Finding the number of layers at which SnO (Pmn2_1) reaches a target electron affinity

The task is to find the number of layers at which SnO (Pmn2_1) has an electron affinity of 3.340 eV, to within 0.020 eV. Calculations with PBE+D3(BJ), performed in VASP, provide the answer. The setup permits calculations at 1, 2, 3 and 4 layers, and no other values can be chosen.

A first calculation is made at 3 layers. The result is 3.261 eV. This lies below the target. A second run at 2 layers is needed to establish the direction, and it gives 3.141 eV.

The value has moved the wrong way. Going to the other side, the run at 4 layers gives 3.339 eV. The result falls within the tolerance, and the search stops after three runs.